To find the biaxial strain in the (001) plane at which GaAl3N4 (C2/m) has a density of 4.365 g/cm³ (within 0.010 g/cm³), I ran a series of PBEsol calculations with VASP 6.6.1. The calculations can only be done at -2, -1, 0, +1 and +2 %, not at values in between.

The search begins at 0 %, which gives 4.244 g/cm³. Because stretching a crystal usually lowers its density, a result that is too low points toward -2 %. Running that setting gives 4.368 g/cm³. That meets the target within the tolerance, so we can stop here. Between the runs, an interpolation puts the exact value of 4.365 g/cm³ at roughly -1.95 %.